# Screening crystals with the Heusler structure by maximum zone-centre phonon frequency without LO shift

There are 13 crystals with the Heusler structure to choose from. We want one whose maximum zone-centre phonon frequency without LO shift is 255 cm⁻¹, within 6 cm⁻¹, and we calculate one candidate at a time with PET-OMat-S in UPET. Earlier calculations give the volume per atom of each candidate. The table below lists these values.

| candidate | volume per atom (Å³) |
|---|---|
| AlCu2Au | 14.1 |
| MnPt2Sb | 17.2 |
| Cr2GaCo | 12.6 |
| MgIr2Ge | 14.5 |
| Sr2SmIn | 37.4 |
| VPd2Pb | 17.6 |
| Ti2RuMo | 15.2 |
| Co2MoGe | 12.7 |
| TaNbMo2 | 16.9 |
| Ti2RuRe | 14.9 |
| Sc2ZnGa | 18.8 |
| LaInCu2 | 20.3 |
| MgZn2Hg | 18.5 |

We can make use of earlier results for crystals with the Heusler structure. In those, the volume per atom and the maximum zone-centre phonon frequency without LO shift mostly move in opposite directions, so a larger volume per atom points to a lower maximum zone-centre phonon frequency without LO shift.

We begin with Sr2SmIn. Its maximum zone-centre phonon frequency without LO shift comes out as 105 cm⁻¹. We are below the target, so the next crystal should have a smaller volume per atom. Sc2ZnGa fits, with 18.8 Å³, and gives 226 cm⁻¹. A straight line through the last two results puts the target at a volume per atom of about 14.3 Å³. Of the crystals left, MgIr2Ge comes nearest, with 14.5 Å³. It gives 333 cm⁻¹. The last two results define a straight line. It reaches the target at a volume per atom of roughly 17.6 Å³, so we take VPd2Pb, with 17.6 Å³. The result is 144 cm⁻¹. A linear estimate from the last two results points to a volume per atom of about 15.8 Å³. Among the remaining crystals, Ti2RuMo is closest at 15.2 Å³, and it yields 258 cm⁻¹. This crystal meets the target of 255 cm⁻¹. The search took five runs.